### The density of states near the Fermi level of films with (111) faces that contain nickel and the search for a target value

Among 10 films with (111) faces that contain nickel, one with a density of states near the Fermi level of 1.28 states/eV per atom (tolerance 0.05 states/eV per atom) is sought. Each candidate is calculated in turn with PBEsol in VASP. Known mean nearest-neighbour distances of the candidates, from earlier calculations:

```
candidate       crystal structure                     film  mean nearest-neighbour distance (Å)
Ni3Si(111)             Cu3Au type                    4.0 Å                                2.391
Ni3Pt(111)             Cu3Au type                    8.3 Å                                2.505
Ni3Au2(111)                     –  10 Å, Au at the surface                                2.438
Ni2Au(111)                      –   7 Å, Ni at the surface                                2.592
Fe2Ni3(111)                     –  10 Å, Fe at the surface                                2.448
Fe3Ni2Pt3(111)                  –   8 Å, Pt at the surface                                2.471
Ni3Mo2Si4(111)                  –   9 Å, Mo at the surface                                2.312
Ni3Cu2Si4(111)                  –   9 Å, Cu at the surface                                2.242
Ni2CuSi3(111)                   –  12 Å, Cu at the surface                                2.255
Fe3Ni2Mo3(111)                  –   8 Å, Mo at the surface                                2.422
```

Among films with (111) faces that contain nickel, a larger mean nearest-neighbour distance has mostly gone with a higher density of states near the Fermi level in earlier results, and the choice follows this.

Ni3Mo2Si4(111) comes first and yields 0.63 states/eV per atom. Too low, hence Fe2Ni3(111), with mean nearest-neighbour distance 2.448 Å, which is larger. It gives 1.36 states/eV per atom. Linear estimate from the last two results: mean nearest-neighbour distance about 2.433 Å. Closest remaining: Ni3Au2(111) at 2.438 Å, result 1.22 states/eV per atom. No remaining candidate lies in the required mean nearest-neighbour distance window of 2.438 Å to 2.448 Å, which follows from the results and the rule that guided the search. The search therefore stops here, after three runs. Closest was Ni3Au2(111), at 1.22 states/eV per atom.